### A target volume per atom among crystals that contain iodine

Search among 12 crystals that contain iodine for a volume per atom of 38.882 Å³, within 0.800 Å³. Each candidate is calculated separately with PET-OMat-S+D3(BJ), using UPET. The following table lists the mean atomic mass of the candidates, which is known beforehand.

```json
[
  {"candidate": "SrBiIO2", "structure": "Cmcm", "mean atomic mass (u)": 91},
  {"candidate": "SnH9C3I", "structure": "P2_1/m", "mean atomic mass (u)": 21},
  {"candidate": "LiAlI4", "structure": "P-4m2", "mean atomic mass (u)": 90},
  {"candidate": "CuAgI2", "structure": "P2_1/m", "mean atomic mass (u)": 106},
  {"candidate": "CsRbCa2I6", "structure": "P4/mmm", "mean atomic mass (u)": 106},
  {"candidate": "YI3", "structure": "P-31m", "mean atomic mass (u)": 117},
  {"candidate": "BiSbS2I2", "structure": "Pmc2_1", "mean atomic mass (u)": 108},
  {"candidate": "HgI2", "structure": "P4_2/nmc", "mean atomic mass (u)": 151},
  {"candidate": "CsRbPb2I6", "structure": "Pmn2_1", "mean atomic mass (u)": 139},
  {"candidate": "AsI3", "structure": "P6_3", "mean atomic mass (u)": 114},
  {"candidate": "Cs2V2I3Br3", "structure": "P-3m1", "mean atomic mass (u)": 99},
  {"candidate": "Sr2AsI", "structure": "R-3m", "mean atomic mass (u)": 94}
]
```

Among crystals that contain iodine, a higher mean atomic mass has mostly gone with a larger volume per atom in earlier results. The search uses this as a guide.

The search begins with CsRbPb2I6, which gives 43.379 Å³.

The last result is too high, so the next candidate has a lower mean atomic mass: YI3, with 117 u. It gives 41.542 Å³.

Linear estimate: mean atomic mass about 85 u. Nearest remaining candidate: LiAlI4, 90 u. Result: 33.064 Å³.

From the last two results, a straight line places the target near a mean atomic mass of 109 u. Nearest among those left: BiSbS2I2 (108 u). Result: 29.381 Å³.

Against expectation, BiSbS2I2 moved the result away from the target. The mean atomic mass alone does not determine the outcome. The search goes on. To raise the result, AsI3 is taken next, with a higher mean atomic mass of 114 u. It gives 38.772 Å³.

The result is within the tolerance, so this is the crystal that was looked for.